This study searches 10 crystals of space group Imm2 for a band gap of 1.51 eV within 0.06 eV. Each candidate is evaluated in turn with PBE+D3(BJ) as implemented in GPAW 26.7.0.

The table below gives the mean nearest-neighbour distance of each candidate, taken from previous calculations.

| candidate | mean nearest-neighbour distance (Å) |
|---|---|
| Si2N2O | 1.682 |
| Al3Sb2As | 2.530 |
| In3Sb2As | 2.705 |
| In2Se3 | 2.575 |
| Ga3Sb2As | 2.535 |
| Ga3AsP2 | 2.389 |
| Al2InAs2P | 2.421 |
| Al2BAs2P | 2.183 |
| Al2GaAs2P | 2.396 |
| AlB3P4 | 1.914 |

In the case of crystals of space group Imm2, earlier work shows that a larger mean nearest-neighbour distance is largely associated with a smaller band gap, and the search is steered accordingly. The initial calculation, for Al3Sb2As, returns a band gap of 1.05 eV. As this falls short of the target, a crystal with a smaller mean nearest-neighbour distance is chosen next: Al2InAs2P, with 2.421 Å, which gives 1.53 eV. This crystal therefore meets the criterion of 1.51 eV, and the search concludes after two runs.